Which of the films that contain nitrogen has the wanted ionisation energy

Among 12 films that contain nitrogen, we looked for one with an ionisation energy of 4.59 eV, allowing 0.10 eV, and evaluated the candidates one by one with PBEsol in VASP. Earlier calculations give the band gap of each candidate, listed below.

| candidate | crystal structure | film | band gap (eV) |
|---|---|---|---|
| YSc4AlN6(110) | – | 9 Å, Al at the surface | 0.2 |
| TaNO(100) | C2/m | 18.6 Å | 2.1 |
| Y2Si3N4O3(100) | P-42_1m | 11.4 Å | 1.6 |
| Al3P2N(110) | – | 12 Å, N at the surface | 0.5 |
| Sc2AlN3(100) | Cmc2_1 | 5.3 Å | 0.9 |
| Ga3AlN4(11-20) | P3m1 | 6.3 Å | 2.0 |
| Al3Ga2P4N(010) | Cm | 3.7 Å | 2.3 |
| ZrNF(001) | P2_1/c | 10.6 Å | 1.6 |
| In20As3P15N2(11-20) | – | 10 Å, N at the surface | 0.8 |
| B3PN2(11-20) | P3m1 | 5.5 Å | 1.0 |
| Al3Ga2B5N10(11-20) | – | 7 Å, Ga at the surface | 2.0 |
| Ga2InN3(10-10) | – | 8 Å, In at the surface | 0.3 |

Earlier results for films that contain nitrogen show that those with a larger band gap mostly have a higher ionisation energy, which guides the choice among these candidates. For Al3Ga2P4N(010), the first candidate, the ionisation energy is 5.89 eV. The result exceeds the target, so the next choice was Y2Si3N4O3(100), with its smaller band gap of 1.6 eV. It gives 4.63 eV. With this the target of 4.59 eV is met within the tolerance, and this crystal is the answer.